I looked for the biaxial strain in the (001) plane at which the mean nearest-neighbour distance of W4Se3S5 (Pm) hits 2.449 Å (tolerance 0.001 Å), using GFN1-xTB in tblite. Runs are only available at -1, -0.5, 0, +0.5 and +1 %.

I started at 0 % and got 2.442 Å. The value is too low, and since stretching a crystal usually moves its atoms apart, the next run uses +1 %. It gives 2.448 Å. This is within the tolerance, and the search is done.